### Search over biaxial strain in the (001) plane for a prescribed volume per atom of SrRu2PbO6 (Amm2)

Target: volume per atom of SrRu2PbO6 (Amm2) equal to 12.17 Å³, tolerance 0.01 Å³. Variable: biaxial strain in the (001) plane. Method: PBEsol. Program: Quantum ESPRESSO. Runs are available only at the following settings: 0, +0.8, +1.6 and +2.4 %.

Run 1, at 0 %: 12.00 Å³. The current result is too low. It is known that stretching a crystal usually gives it more volume. Accordingly, +1.6 % is chosen next. Result: 12.17 Å³. This is within the tolerance, and the search ends.